## Controlling the lattice parameter a of ZrH2 (I4/mmm) by pressure

At what pressure does the lattice parameter a of ZrH2 (I4/mmm) reach 3.509 Å within 0.003 Å? Runs with r2SCAN in VASP settle this. Calculations are available only at 0, 4, 8 and 12 GPa, so the answer must be chosen from these settings.

In the first run, at 0 GPa, the value obtained is 3.530 Å. It is known that pressure usually shortens the lattice parameters. The present value is too high, so the search moves to 8 GPa and obtains 3.487 Å. From a linear estimate based on the last two runs, the target should lie near 3.9 GPa. The run at 4 GPa, the nearest available setting, gives 3.507 Å. This meets the target of 3.509 Å within the tolerance, and no further runs are needed.

The following table summarizes every run in the sequence in which it was carried out.

\begin{tabular}{lr}
\hline
pressure (GPa) & a (Å) \\
\hline
0 & 3.530 \\
8 & 3.487 \\
4 & 3.507 \\
\hline
\end{tabular}